**Ta (bcc): which isotropic strain gave the shortest interatomic distance we were after**

We used the unnamed code with PBEsol to work out which isotropic strain gave Ta (bcc) a shortest interatomic distance of 2.915 Å, allowing 0.006 Å either way. Only the settings -3, -2.5, -2, -1.5, -1, 0, +1, +1.5, +2 and +2.5 % are admissible for the calculations.

Our first try was at -1.5 %, which came out at 2.800 Å. Since stretching the lattice lengthens the bonds, and our value was too low, we went to -1 % next. It came out at 2.814 Å.

We drew a straight line through the last two points, which hit the target near +2.61 %. We ran at +2.5 %, the closest setting we had, and got 2.914 Å. That fell inside the tolerance, and we were done after three runs.